To find the biaxial strain in the (0001) plane giving GeSn3C2 (P6_3mc) a density of states near the Fermi level of 0.240 states/eV per atom (tolerance 0.005 states/eV per atom), a series of revTPSS calculations was run in VASP. Permitted settings for the runs: -2.25, -1.5, -0.75 and 0 %.

A first calculation at 0 % yields 0.227 states/eV per atom. Run 1 was made at an extreme setting. Its result falls short of the target, which leaves the settings on one side as the only candidates. -1.5 % follows and yields 0.283 states/eV per atom.

With the target between the values at -1.5 % and 0 %, the next setting is -0.75 %. The result is 0.243 states/eV per atom. This meets the target of 0.240 states/eV per atom within the tolerance, and the search stops here. An interpolation between the runs places the exact value of 0.240 states/eV per atom near -0.609 %.